**The biaxial strain in the (100) plane at which Sr2Nb2O7 (Cmc2_1) reaches a target density**

Using PET-OMAD-S in UPET, we determine the biaxial strain in the (100) plane at which Sr2Nb2O7 (Cmc2_1) attains a density of 5.28 g/cm³, to within 0.01 g/cm³. We compute this quantity only at -1.5, -1, -0.5 and 0 %.

A first calculation at 0 % gives 5.21 g/cm³. The value so far is too low. Since stretching a crystal usually lowers its density, the next run uses -0.5 %, which gives 5.25 g/cm³. A linear estimate from the last two runs puts the target near -0.88 %, so we run at -1 %, the closest available setting, and obtain 5.28 g/cm³. This result lies within the tolerance, and the search ends.

The complete set of runs, in the order we ran them, is as follows.

```json
[
  {"strain (%)": 0, "density (g/cm³)": 5.21},
  {"strain (%)": -0.5, "density (g/cm³)": 5.25},
  {"strain (%)": -1, "density (g/cm³)": 5.28}
]
```